The task is to find the pressure at which the Fermi velocity of NiPt (P4/mmm) reaches 3.065 ×10⁵ m/s, within 0.010 ×10⁵ m/s. Calculations with PBEsol in VASP answer this. Calculations are available only at 0, 4, 8 and 16 GPa.

At 0 GPa, the first run gives 2.803 ×10⁵ m/s. A value that is too low came from the first run. That run used a setting at the end of the range. The remaining candidates all lie on one side. 4 GPa comes next. The result is 2.873 ×10⁵ m/s. The straight line through the last two points gives 15.0 GPa. The nearest possible setting is 16 GPa. There the value is 3.061 ×10⁵ m/s. The result matches the target of 3.065 ×10⁵ m/s within the tolerance. No further run is needed.